# Screening crystals of the WC type that contain nitrogen for a target volume per atom

There are 10 crystals of the WC type that contain nitrogen to choose from. The aim is a volume per atom of 11.116 Å³, within 0.200 Å³. Candidates are calculated one after the other with PET-OMat-S in UPET. The following table gives one known value per candidate, the mean atomic mass.

| candidate | mean atomic mass (u) |
|---|---|
| TiN | 30.94 |
| VN | 32.47 |
| NbN | 53.46 |
| MoN | 54.98 |
| AlN | 20.49 |
| WN | 98.92 |
| HfN | 96.25 |
| InN | 64.41 |
| GdN | 85.63 |
| GaN | 41.87 |

Earlier results for crystals of the WC type that contain nitrogen help here. In them, mean atomic mass and volume per atom mostly increase together. The choice of candidate follows from this. First, AlN is calculated. Its volume per atom is 8.929 Å³. The value lies below the target. So the next candidate should have a higher mean atomic mass. We take NbN, whose mean atomic mass is 53.46 u. The result is 11.109 Å³. The result lies within the tolerance. So this is the crystal sought.